The question is which pressure gives HgCdSe2 (P3m1) a minimum optical phonon frequency of 16.9 cm⁻¹, within 1.0 cm⁻¹. It is answered by calculations with rev-vdW-DF2, carried out in CP2K 2026.2. Calculations are available only at the following settings: 0, 1, 2 and 3 GPa.

A first calculation at 0 GPa gives 23.9 cm⁻¹. The search proceeds to 2 GPa and obtains 18.7 cm⁻¹. This follows from the first run, made at the edge of the range, having returned too high a value, which left only one side to explore. The last two runs, joined by a straight line, point to about 2.7 GPa. The nearest setting that can be used is 3 GPa, giving 13.9 cm⁻¹. Between the adjacent settings 2 GPa and 3 GPa the result passes through the target of 16.9 cm⁻¹, but neither value is within the tolerance, so no setting is found. Of the two, 2 GPa comes closest, at 18.7 cm⁻¹. By linear interpolation the target corresponds to approximately 2.4 GPa.